### What pressure gives Si5Ge3Sn2 (R3m) the mean nearest-neighbour distance we are after

You wanted to know what pressure brings the mean nearest-neighbour distance of Si5Ge3Sn2 (R3m) to 2.4257 Å, give or take 0.0010 Å. I ran PBEsol calculations in VASP to find out. The set-up only allows runs at 0, 0.5, 1 and 2 GPa, so I can't check any intermediate values.

The first run, at 0 GPa, gave 2.4369 Å.

So far the value had come out too high. As pressure usually brings the atoms closer together, the sensible next step was 0.5 GPa, and that run gave 2.4311 Å.

Going by a straight line through the two most recent runs, the target should lie near 0.97 GPa. I used the nearest available setting, 1 GPa, which gave 2.4255 Å.

That falls within the tolerance, so no further runs were needed.